The task is to find, among 14 crystals that contain antimony, one with an effective hole mass of 0.97 mₑ within 0.08 mₑ. Candidates are calculated one by one with PBE in the unnamed plane-wave code. Each candidate's band gap, as found in earlier calculations, appears in the table below.

```
candidate             band gap (eV)
Al3InSb2P2 (R3m)              0.368
Al3In3Sb2As3P (P31m)          0.336
La2BeSb2Te (P-6m2)            0.643
Al2Ga2SbAs2P (P2)             0.425
GaB5Sb2As4 (Cm)               0.329
NaLiNbSbO6 (R3)               2.640
Al4SbAs2P (Pmm2)              0.770
Ba2SbPO6 (Fm-3m)              1.857
Ga6SbAs2P3 (C2)               0.502
Ag3SbS3 (R3c)                 0.942
Al2SbAs (P-4m2)               0.692
Na3SbSeS3 (R3m)               1.659
BaNbSbO6 (P312)               2.443
Al4SbAs2P (P-42m)             0.648
```

Earlier results for crystals that contain antimony show that those with a larger band gap mostly have a larger effective hole mass. This guides the choice among the candidates.

For the first candidate, La2BeSb2Te, the effective hole mass comes out as 0.45 mₑ.

Since the value lies below the target, Ag3SbS3 is chosen next for its larger band gap of 0.942 eV. It yields 0.56 mₑ.

A straight line through the last two results puts the target at a band gap of about 2.056 eV. Of the crystals left, Ba2SbPO6 comes nearest (1.857 eV) and gives 1.06 mₑ.

A straight line through the two latest results gives about 1.692 eV for the band gap. The nearest candidate left, Na3SbSeS3 at 1.659 eV, gives 0.97 mₑ.

This is the crystal that was looked for, and the search stops here.